### Minimum direct gap of BaSrTi2O6 (Fm-3m) as a function of strain along [111] under uniaxial stress

The question is at which strain along [111] under uniaxial stress the minimum direct gap of BaSrTi2O6 (Fm-3m) comes to 1.607 eV to within 0.010 eV. It is answered by calculations with PBE in SIESTA. Before these calculations, all structures were relaxed with PBEsol. Only the settings -4.5, -3, -1.5 and 0 % are available for the calculations.

The first run is made at 0 % and gives 1.807 eV. The first run used an end setting of the range and its result was too high, so only settings on one side remain. The next is -3 %, which gives 1.686 eV. Estimate (straight line through the last two runs): about -5.0 %. Next run at -4.5 %, nearest available. Result: 1.608 eV. With this result inside the tolerance, the search is concluded.

For reference, the complete set of runs is given below in the order of execution.

| strain (%) | minimum direct gap (eV) |
|---|---|
| 0 | 1.807 |
| -3 | 1.686 |
| -4.5 | 1.608 |